Step by step: matching a target volume per atom among crystals of three elements

Our goal is a crystal with a volume per atom of 27.9 Å³, within 0.7 Å³, chosen from 13 crystals of three elements. The calculations use PBEsol in VASP, and we run them for one candidate at a time. To guide the search, we can use the mean atomic mass, which is known for all candidates. Here it is:

| candidate | structure | mean atomic mass (u) |
|---|---|---|
| ZnFeO2 | P4/mmm | 38.31 |
| Al3NiPt4 | P3m1 | 114.99 |
| InTlP2 | R3m | 95.29 |
| NaLiO | half-Heusler | 15.31 |
| KAuO2 | Cmcm | 67.02 |
| YCo4B | P6/mmm | 55.91 |
| Hf5B4N | R-3m | 94.97 |
| Hg4Se3S | Cm | 133.92 |
| Ir2RuSi6 | P-3m1 | 72.67 |
| MgGaN | P4/nmm | 36.01 |
| Hf2ZnO5 | Cmcm | 62.79 |
| AlB3N4 | P3m1 | 14.43 |
| TiMoC | P31m | 51.94 |

Let us use what is already known about crystals of three elements. For these crystals, earlier results show that a higher mean atomic mass mostly comes with a larger volume per atom, and this helps us decide which candidate to try.

1. We begin the search with ZnFeO2. The result is 9.8 Å³.
2. Too low. So the next pick has a higher mean atomic mass. Hg4Se3S, with 133.92 u, gives 28.1 Å³.

This matches the target of 27.9 Å³, so this crystal is the one we were looking for. The search took two runs.